For Ti6CN5 (P2/m), the shear strain between [010] and [100] is adjusted until the calculated mean nearest-neighbour distance lies within 0.0006 Å of 2.0720 Å. All runs use GFN1-xTB in tblite. Calculations are available only at the following settings: 0, +1.12, +2.25 and +3.38 %.

At +1.12 % the calculation yields 2.0808 Å.

Too high. With one point the direction is undetermined, so the next run is at +2.25 %: 2.0764 Å.

From the last two runs a linear estimate gives about +3.4 %, so the next run is at +3.38 %, the nearest setting to it. It returns 2.0716 Å.

The deviation from 2.0720 Å is within the tolerance. The search is complete after three runs.